Search for the biaxial strain in the (001) plane that sets the minimum direct gap of Ge8Se7S (Pm)

At what biaxial strain in the (001) plane does the minimum direct gap of Ge8Se7S (Pm) reach 0.31 eV, within 0.03 eV? Calculations with LDA+SOC in GPAW are used to answer this. The structures used here had been relaxed with rev-vdW-DF2 in a previous step. Calculations are available only at -1.5, 0, +1.5 and +3 %.

We start at 0 %, which gives 0.61 eV. This is too high, and one run does not show in which direction to go, so a second run is made at +1.5 %. It gives 0.82 eV. From a linear estimate through the last two points, the target lies at about −2.1 %. The run at the nearest available setting, −1.5 %, gives 0.32 eV. The result lies within the tolerance, so the search stops here.